Goal for SrCuO2 (Cmcm): find the strain along [010] under uniaxial stress that gives a transverse strain of 0.344 %, to within 0.080 %. Runs are done in the unnamed plane-wave code at the r2SCAN level. Runs can be done only at -2, -1, +1 and +2 %.

Beginning with +2 %, the value comes out at -0.730 %.

Current value too low. As a crystal that is stretched in one direction usually shrinks across it, +1 % is the setting to try now. It gives -0.373 %.

On a linear estimate the target lies at about -1.0 %. The closest setting that can be run is -1 %: 0.394 %.

Target reached, and the search ends after three runs.